We seek the share of Se replaced by S at which the longitudinal speed of sound of MgSe (wurtzite) equals 5.98 km/s to within 0.09 km/s. The calculations use PET-MAD-S 1.6 as implemented in UPET 0.3.1. Runs are limited to 0, 33.3, 50, 83.3 and 100 %, and no intermediate settings are available.

The first run, at 100 %, gives 6.39 km/s.

At the extreme setting used first, the value was too high. Settings on one side are therefore the only ones left, and 50 % was tried next. It gave 5.32 km/s.

A straight line through the last two runs reaches the target at about 81 %. The nearest available setting is 83.3 %, which gives 5.97 km/s.

The deviation from the target is now within the tolerance. In all, three runs were made.

All runs mentioned in this section appear in the table that follows, arranged in the order of their execution.

\begin{tabular}{lr}
\hline
share replaced (\%) & longitudinal speed of sound (km/s) \\
\hline
100 & 6.39 \\
50 & 5.32 \\
83.3 & 5.97 \\
\hline
\end{tabular}